This search looks for an elastic constant C12 of 84.9 GPa, within 5.0 GPa, among 13 crystals that contain indium, calculating one candidate at a time with SevenNet-l3i5+D3(BJ) in SevenNet. The volume per atom of every candidate is known from earlier calculations:

| candidate | structure | volume per atom (Å³) |
|---|---|---|
| In2S3 | R-3m | 22.12 |
| InBiTeSe2 | R3m | 27.75 |
| InCu2BSe4 | I-4 | 20.46 |
| GaIn3Se4 | P3m1 | 28.47 |
| YSc2In2N5 | R3m | 12.53 |
| ScGaIn4N6 | P3 | 14.72 |
| AlIn3O6 | R3 | 11.73 |
| Al3InO6 | R3 | 9.55 |
| Y2Al3GaIn2O12 | R3 | 11.19 |
| Ga3InTe4 | P3m1 | 30.99 |
| InBiPCl | R3m | 27.10 |
| AlIn3P4 | P3m1 | 24.20 |
| ScGa2InO6 | P-3m1 | 11.44 |

Earlier results for crystals that contain indium show that a larger volume per atom mostly goes with a lower elastic constant C12. This guides the choice.

The search starts with AlIn3P4, which gives 40.4 GPa. The value falls short of the target, which points to a smaller volume per atom. InCu2BSe4, with 20.46 Å³, gives 62.0 GPa. Drawing a straight line through the two latest points gives a volume per atom near 16.49 Å³, so ScGaIn4N6 (14.72 Å³) is next. It gives 114.4 GPa. After three runs, the search stops without a result. The results and the search rule place the wanted volume per atom between 14.72 Å³ and 20.46 Å³. None of the untried candidates lies in this interval. The nearest value came from InCu2BSe4: 62.0 GPa.